**Screening crystals of two elements for a target shear modulus**

For 11 crystals of two elements I look for a shear modulus of 24.76 GPa, allowing 1.00 GPa. The shear modulus is calculated in the unnamed code with r2SCAN+D3(BJ), one candidate after another. For each candidate, the table gives its volume per atom from earlier calculations.

```
candidate	volume per atom (Å³)
NiO2 (P6_3mc)	9.75
ZrTe2 (Pa-3)	30.09
MoS2 (P6_3/mmc)	17.90
P2Te3 (C2/m)	25.84
CdS (wurtzite)	25.01
NbSe2 (P6_3/mmc)	22.29
Lu2O3 (R-3)	14.27
MoSe2 (P6_3/mmc)	20.47
InAs (zinc blende)	28.08
ThSe3 (P2_1/m)	29.10
Bi2Te3 (R3m)	35.38
```

I choose candidates with the help of earlier results for crystals of two elements: in these, the volume per atom and the shear modulus mostly move in opposite directions, so a larger volume per atom points to a lower shear modulus.

NiO2 comes first and gives 50.85 GPa. The value exceeds the target. Next comes MoSe2, with a larger volume per atom of 20.47 Å³, and it gives 36.10 GPa. Drawing a straight line through the two latest results, I expect the target at a volume per atom of roughly 28.71 Å³. Among those left, ThSe3, at 29.10 Å³, is nearest, and I obtain 16.61 GPa. A linear estimate from the last two results places the target near a volume per atom of 25.49 Å³. The closest remaining candidate is P2Te3 (25.84 Å³). It gives 23.96 GPa. This crystal fits 24.76 GPa, and it ends the search after four runs.